At which biaxial strain in the (0001) plane does the volume per atom of Na3ICl2 (P-3m1) reach 27.17 Å³, within 0.04 Å³? Calculations with PBE in Quantum ESPRESSO are used to find it. The choice of setting is restricted to 0, +0.8, +1.6 and +2.4 %.

Run 1, at 0 %: 26.93 Å³. The current value is too low. Since stretching a crystal usually gives it more volume, the next run uses +1.6 %, which gives 27.44 Å³. The last two results, joined by a straight line, reach the target at about +0.75 %. At +0.8 %, the nearest available setting, the result is 27.19 Å³. This matches the target within tolerance. Three runs in total.